At which pressure does the band gap of Ga2CdS4 (I-4) reach 2.243 eV, within 0.007 eV? I answered this with PBEsol calculations in VASP. The only settings available for runs are 0, 1.5, 3 and 6 GPa.

I began with 0 GPa and got 2.184 eV.

The next run uses 3 GPa and gives 2.287 eV. I chose it because the first run, made at the extreme setting, gave a result that was too low, so only settings on one side were left.

From a linear estimate over the last two runs, the target should be near 1.7 GPa. The nearest setting I can use is 1.5 GPa: 2.245 eV.

This lies within the tolerance, which ends the search after three runs.